For TiAl (P4/mmm), the pressure is changed until the Drude plasma energy comes to 4.79 eV, within 0.01 eV. Method: PBE. Program: GPAW 26.7.0. Runs are available only at 0, 1.5, 3 and 6 GPa.

The first run is at 3 GPa. It gives 4.89 eV. The result is too high. One point does not give a direction. So the next run is at 0 GPa, giving 4.79 eV. This is within the tolerance. The search ends.